Goal: the biaxial strain in the (001) plane where InAs (zinc blende)'s volume per atom comes to 28.18 Å³, within 0.04 Å³. Calculations are done with GFN1-xTB in tblite. The available settings are -4.5, -3, -1.5 and 0 %, and no others.

At -3 %, the first run gives 27.60 Å³.

At this point the value is too low. The next setting follows from a known fact: stretching a crystal usually gives it more volume. So we take 0 %. This gives 28.16 Å³. This is within the tolerance. The search ends.